The exercise asked at which share of P replaced by As the transverse speed of sound of MgSiP2 (I-42d) reached 3.04 km/s, within 0.05 km/s. Calculations with PET-OMat-S in UPET were used to answer it. The available settings were 0, 25, 50, 75 and 100 %, and no calculations were made between or beyond them.

The search started with a run at 0 %, which gave 3.85 km/s. With the first run at the end of the available range and its result too high, every remaining candidate lay on one side. We took 25 % next and obtained 3.48 km/s. The linear estimate from the last two runs was about 55 %. The closest setting available was 50 %, and it gave 3.26 km/s. A straight line through the last two runs reached the target at about 75 %. The nearest available setting was 75 %, which gave 3.02 km/s. This fell within the tolerance, so the search was complete after four runs.